**Matching a chosen band gap among crystals that contain aluminium: a worked exercise**

There are 14 candidates, all of them crystals that contain aluminium. We want one with a band gap of 5.4 eV, accurate to 0.2 eV. The calculations use HSE06, run in VASP. Before these calculations, all structures had been relaxed with PBE.

The following table lists the mean atomic mass of each candidate, which is known beforehand.

| candidate | mean atomic mass (u) |
|---|---|
| Ba4Nb2AlFeO12 (Amm2) | 50.50 |
| AlInO3 (R32) | 37.96 |
| La2AlGaSe6 (R3) | 84.84 |
| YScAlInN4 (Cm) | 41.46 |
| Al4AsPTe3 (P-6m2) | 66.29 |
| YScAlInN4 (Pmm2) | 41.46 |
| Al2SiGeO7 (Cm) | 24.24 |
| LaAlO3 (R-3c) | 42.78 |
| AlIn3N4 (P3m1) | 53.43 |
| AlGa2As2N (P3m1) | 55.05 |
| Sc3AlSi (Pm-3m) | 37.99 |
| LaAl2BO6 (R32) | 29.97 |
| ScAlInN3 (P3m1) | 38.13 |
| Al2GaInO6 (Cm) | 33.45 |

Earlier results for crystals that contain aluminium show a trend. Those with a higher mean atomic mass mostly have a smaller band gap. We use this to guide the choice.

First we take LaAl2BO6. Its band gap is 4.5 eV. That value is too low. A lower mean atomic mass should help, so we try Al2SiGeO7 (24.24 u). The result is 5.4 eV. The result agrees with the target 5.4 eV within the tolerance. The search ends with this crystal after two runs.